Minimum optical phonon frequency of Ca3PCl3 (Pm-3m) as a function of biaxial strain in the (001) plane

Target: a minimum optical phonon frequency of 70.65 cm⁻¹ ± 0.60 cm⁻¹ for Ca3PCl3 (Pm-3m), by adjusting the biaxial strain in the (001) plane. Calculations: PBEsol, VASP 6.6.1. Settings available for runs: -3, -1.5, 0, +1.5 and +3 %. Intermediate values are not covered.

Starting at +3 %, the result is 72.12 cm⁻¹.

0 % is tried next and gives 67.94 cm⁻¹. It was the only direction left, because the first run used an extreme setting and its value was too high.

A linear estimate from the last two points puts the target near +1.9 %. We run at +1.5 %, the closest setting, and get 70.59 cm⁻¹.

This is within the tolerance, so the search ends.

The table below lists all runs described above, in the order in which they were made.

| strain (%) | min. optical phonon at Γ (cm⁻¹) |
|---|---|
| 3 | 72.12 |
| 0 | 67.94 |
| 1.5 | 70.59 |